**Search over strain along [001] under uniaxial stress for a target minimum direct gap in YNiSb (half-Heusler)**

This record follows a search for the strain along [001] under uniaxial stress that brings the minimum direct gap of YNiSb (half-Heusler) to 1.396 eV, within 0.002 eV. All runs used r2SCAN in GPAW. Before these calculations, all structures had been relaxed with PBEsol. Results can be looked up for the settings -1.5, 0, +1.5 and +3 %, but not for any intermediate setting.

A first calculation at 0 % yields 1.391 eV. This value is too low. With only one run we cannot tell in which direction to move, so we try +3 % next and get 1.305 eV. That moved away from the target, so we turn around and try −1.5 %, which gives 1.395 eV. That is close enough to the target of 1.396 eV, and the search ends after three runs.